To find the biaxial strain in the (001) plane for which the density of PbTe (NiAs type) is 8.28 g/cm³ (within 0.02 g/cm³), I ran a series of r2SCAN calculations in VASP. Only -4.5, -3, -1.5 and 0 % can be used as settings.

I started at 0 %, which gives 7.84 g/cm³. At this point the result was too low. It is known that stretching a crystal usually lowers its density, so the next run used -1.5 % and gave 7.98 g/cm³. Drawing a straight line through the two most recent results puts the target at roughly -4.7 %. The nearest setting I can use is -4.5 %. It gives 8.27 g/cm³. The value is within the tolerance, so the search was complete after three runs.